This search determined the strain along [1-100] under uniaxial stress at which the uniaxial stress of AlBP2 (P3m1) equalled 3.9 GPa within 0.5 GPa, using PBE in VASP 6.6.1. Only the settings -3, -1.5, +1.5 and +3 % were open to calculation.

The search began at -1.5 %, where the calculation gave -2.8 GPa.
It was known that more stretching needs more tensile stress. As the value was too low, +3 % was chosen next, and it gave 4.9 GPa.
With the target between the values found at -1.5 % and +3 %, a run at +1.5 %, within that range, followed and gave 2.6 GPa.
+1.5 % and +3 % were neighbouring settings, and the target of 3.9 GPa lay between their results, but neither result was within the tolerance. The closer one came from +3 %, with 4.9 GPa. A straight line between the two results reached 3.9 GPa at about +2.3 %.